**Finding a crystal with a given defect formation energy among point defects in crystals that contain platinum**

The candidates are 8 point defects in crystals that contain platinum. The goal is a defect formation energy of 2.457 eV, within 0.030 eV. We calculate the defect formation energy of one candidate after another, with r2SCAN+rVV10 in VASP 6.6.1.

The outward shift of the neighbours of every candidate is known from earlier calculations. Here they are.

```
candidate    crystal structure                                                       defect  mean outward shift of neighbours (Å)
PtTe                      R-3m                                 Te vacancy, cell of 27 atoms                                 -0.01
PtSnSe4                   P2/m         Se vacancy (next to 1 Pt and 2 Sn), cell of 23 atoms                                  0.08
PtTeSe                    P3m1                                 Te vacancy, cell of 26 atoms                                  0.03
Pt3Se4S2                  C2/m                           Pt-on-S antisite, cell of 27 atoms                                 -0.16
PtSnSe2S2                   Pm  Pt-on-Se antisite (next to 2 Pt and 1 Sn), cell of 24 atoms                                 -0.10
ZrPtTeS3                  P3m1                                 Te vacancy, cell of 23 atoms                                  0.01
Pt3Te2Se2S2               P3m1                   Se vacancy (site 2 of 2), cell of 35 atoms                                 -0.02
PtSeS                     P3m1            Se-on-Pt antisite (next to 6 S), cell of 36 atoms                                  0.14
```

Among point defects in crystals that contain platinum, earlier results link outward shift of the neighbours and defect formation energy. A larger outward shift of the neighbours mostly means a higher defect formation energy. We pick candidates on that basis.

We begin with the Pt-on-S antisite in Pt3Se4S2 and get 1.254 eV. This is too low, so we need a larger outward shift of the neighbours. The Se vacancy in PtSnSe4 has 0.08 Å. Its result is 1.748 eV. Too low. Next is the Se-on-Pt antisite in PtSeS, whose outward shift of the neighbours is larger (0.14 Å). The result is 2.444 eV. This is the crystal we were looking for.